At which pressure does the mean nearest-neighbour distance of SrSnO3 (I4/mcm) reach 2.1351 Å, within 0.0010 Å? HSE06 calculations in VASP 6.6.1 answer this. Calculations are available only at the following settings: 0, 1.5, 3 and 6 GPa.

At 3 GPa, the first run yields 2.1467 Å. The value so far is too high. Since pressure usually brings the atoms closer together, the next run uses 6 GPa, which gives 2.1350 Å. The value falls inside the tolerance around the target, 2.1351 Å, and the search ends. Exactly 2.1351 Å would follow at about 5.97 GPa, by interpolation between the runs.